The aim is to find the strain along [001] under uniaxial stress at which the minimum direct gap of TlBr (rock salt) reaches 3.09 eV, within 0.01 eV. Calculations with G0W0@LDA in ABINIT 10.8.3 answer this. Each crystal structure had first been relaxed using PBEsol. Only the settings -1.2, 0, +1.2 and +2.4 % are accessible in the calculations.

At 0 %, the result is 3.13 eV.

The value exceeds the target. A second setting, −1.2 %, is tried to see how the result responds. It gives 3.09 eV. The result meets the target of 3.09 eV within the tolerance. No further run is needed, and the search ends after two runs.